For Zn2Cd3Sn3O8 (P4mm), a lattice parameter a of 3.970 Å is wanted, within 0.004 Å. The pressure that gives it is found from PBE+D3(BJ) calculations in VASP. Available settings: 0, 1, 2 and 3 GPa. No other settings can be run.

A first run at 1 GPa gives 4.003 Å. 2 GPa is chosen next. The reason is that the current value is too high and pressure usually shortens the lattice parameters. The run at 2 GPa gives 3.973 Å. This lies within the tolerance of the target. The search is finished after two runs.